## Finding the strain along [111] under uniaxial stress at which SrTiO3 (cubic perovskite) has a desired minimum direct gap

The aim was to find the strain along [111] under uniaxial stress at which SrTiO3 (cubic perovskite) attained a minimum direct gap of 2.165 eV within 0.005 eV. Calculations were performed with PBE in Quantum ESPRESSO. Only the settings 0, +0.75, +1.5 and +2.25 % were available for the calculations.

The search began at 0 %, which gave 2.235 eV. An extreme setting was used first, and its result was too high. This left settings on one side only. Of these, +0.75 % was calculated next, with a result of 2.202 eV. A linear estimate from the last two runs placed the target near +1.59 %. The run at +1.5 %, the closest available setting, yielded 2.167 eV. The result was accordingly accepted as matching the target of 2.165 eV, and the search was stopped.